Calculations with VASP 6.6.1 at the PBEsol level are used to find the pressure at which TiRuO4 (P2_1/c) has a lattice parameter c of 4.857 Å ± 0.003 Å. The data set contains runs at 0, 2.5, 5 and 10 GPa and at no other settings.

The first run, at 0 GPa, gives 4.872 Å. Value so far: too high. Physically, pressure usually shortens the lattice parameters. The search therefore moves to 2.5 GPa, with the result 4.858 Å. The result matches 4.857 Å within the tolerance. The search ends after two runs.